Which share of Os replaced by Co gives AlOs (CsCl type) a mean nearest-neighbour distance of 2.54 Å within 0.01 Å? Calculations with PBEsol in GPAW answer this. Only 0, 25, 50, 75 and 100 % can be used as settings for the runs.

The search begins at 0 %, with a result of 2.59 Å.
Since the first run, at the extreme setting, came out too high, the search can only move in one direction. 25 % comes next and gives 2.57 Å.
The last step helped but fell short. The run at 50 %, further along, gives 2.54 Å.
This meets the target within the tolerance, which ends the search.